**Which of the films that contain calcium has the wanted surface energy**

There are 8 films that contain calcium to choose from. We want one whose surface energy is 1.5 J/m², to within 0.1 J/m². The surface energy is calculated for each candidate in turn, with UPET at the PET-OMat-S+D3(BJ) level. Earlier calculations cover the mean nearest-neighbour distance of each candidate. The values are collected in this table.

```
candidate	crystal structure	film	mean nearest-neighbour distance (Å)
Ca2IN(11-20)	R-3m	7.5 Å	2.52
Ca2TeSe(11-20)	R3m	4.7 Å	2.80
CaZrS3(010)	Pnma	7.4 Å	2.52
CaMg2Bi2(0001)	P-3m1	15.2 Å	2.94
CaBe2As2(11-20)	P-3m1	5.8 Å	2.35
CaB6(110)	Pm-3m	8.8 Å	1.85
CaMgSi(010)	Pnma	4.4 Å	2.71
CaSnO3(001)	Pnma	8.4 Å	2.11
```

Earlier results for films that contain calcium show a trend. Those with a larger mean nearest-neighbour distance mostly have a lower surface energy. We use this to guide the choice.

1. We start with Ca2IN(11-20). The result is 0.8 J/m².
2. The value falls short. CaSnO3(001) has a smaller mean nearest-neighbour distance, namely 2.11 Å. We calculate it and get 1.5 J/m².

This is the crystal the search was after. It took two runs to find it.